### Matching a desired surface energy within a set of films with (0001) faces that contain titanium

Which of 9 films with (0001) faces that contain titanium has a surface energy of 2.18 J/m², within 0.06 J/m²? We answer this by calculating candidates one by one with r2SCAN in the unnamed code.

Earlier calculations provide the mean nearest-neighbour distance of each candidate, and we list these values here.

| candidate | crystal structure | film | mean nearest-neighbour distance (Å) |
|---|---|---|---|
| Ti3Ga(0001) | P6_3/mmc | 6.9 Å | 2.77 |
| TiFeO3(0001) | R-3 | 9.2 Å | 1.91 |
| TiCoO3(0001) | R-3 | 9.3 Å | 1.89 |
| Ti4Al3(0001) | P6_3/m | 4.5 Å | 2.77 |
| Ti(0001) | hcp | 9.2 Å | 2.73 |
| MgTiO3(0001) | R-3 | 9.2 Å | 1.89 |
| Ti2O3(0001) | R-3c | 7.0 Å | 1.92 |
| TiNiO3(0001) | R-3 | 9.2 Å | 1.86 |
| TiZnO3(0001) | R-3 | 18.4 Å | 1.89 |

Earlier results for films with (0001) faces that contain titanium show that those with a larger mean nearest-neighbour distance mostly have a higher surface energy. This guides the choice of the next candidate.

Starting with MgTiO3(0001), we obtain 1.21 J/m². Being below the target, this points to a larger mean nearest-neighbour distance, so we try Ti(0001) at 2.73 Å. It yields 2.19 J/m². This is the crystal we wanted, and the search ended after two runs.